The question here is at which pressure the band gap of GaB3PN3 (Pmm2) reaches 2.601 eV, within 0.010 eV. We answer it with calculations using GLLB-SC in GPAW. The crystal structures were relaxed beforehand with a different method, rev-vdW-DF2. Results can be looked up for the settings 0, 2, 4 and 8 GPa, but not for any intermediate setting.

A first calculation at 0 GPa yields 2.734 eV.

With the first run at the edge of the range and its value too high, there is just one direction left. We continue with 4 GPa and obtain 2.600 eV. Since this is within the tolerance, the search is complete.